One candidate at a time, MACE-MPA-0+D3(BJ) calculations in MACE give the volume per atom of 16 crystals of space group Fm-3m until one reaches 35.14 Å³, within 1.00 Å³.

The mean atomic mass is already known for every candidate:

| candidate | mean atomic mass (u) |
|---|---|
| La2HfZnO6 | 62 |
| Sr2ScNbO6 | 41 |
| Na3InF6 | 30 |
| Cs2SiF6 | 45 |
| K2NbBiO6 | 48 |
| Cs3SbBr6 | 100 |
| BaTi2PbO6 | 54 |
| SrMgTi2O6 | 30 |
| Cs2SeBr6 | 92 |
| BaZr2PbO6 | 62 |
| KLaSn2O6 | 51 |
| La2ZnSnO6 | 56 |
| Sr2HfPbO6 | 66 |
| K3BiCl6 | 54 |
| Sr2NbAlO6 | 39 |
| K2CuBiI6 | 111 |

Among crystals of space group Fm-3m, those with a higher mean atomic mass mostly have a larger volume per atom, according to earlier results. The choice follows that.

First up: Cs2SiF6. Result: 20.22 Å³. The last result is below the target, so the search moves to a higher mean atomic mass. La2HfZnO6, with 62 u, gives 13.08 Å³. The result for La2HfZnO6 moved away from the target, against the rule of thumb. Mean atomic mass is not all that counts. To bring the value up, the next candidate has a higher mean atomic mass: Cs3SbBr6 (100 u). It returns 46.33 Å³. Joining the last two results by a straight line points to a mean atomic mass of roughly 87 u. Cs2SeBr6 lies nearest with 92 u and yields 35.01 Å³. This is the crystal that was looked for.